This section describes a search for the pressure that brings the change in volume per atom of Rb2O (antifluorite) to -3.266 %, within a tolerance of 0.200 %. All runs used WC in ABINIT. Runs could be performed only at 0.5, 1, 1.5 and 2 GPa.

Starting at 2 GPa, we obtain -6.176 %. Because the first run was made at an extreme setting and its value came out too low, the search can move in one direction only. With 1.5 GPa, the result is -4.815 %. A straight line through the last two runs reaches the target at about 0.93 GPa. The nearest available setting is 1 GPa, which gives -3.382 %. This value is close enough to the target of -3.266 %, and no further runs are needed.